Goal: the biaxial strain in the (100) plane at which MoB (I4_1/amd) has a volume per atom of 10.584 Å³, within 0.020 Å³. Calculations with PBEsol in VASP 6.6.1. Runs are possible only at 0, +1, +2 and +3 %.

Beginning at 0 %: 10.175 Å³. The result so far is too low, and stretching a crystal usually gives it more volume. +1 % is therefore next and gives 10.311 Å³. By a linear estimate the target lies at about +3.0 %. Next run at +3 %, the nearest setting: 10.591 Å³. That meets the target of 10.584 Å³ within tolerance after three runs. Search complete.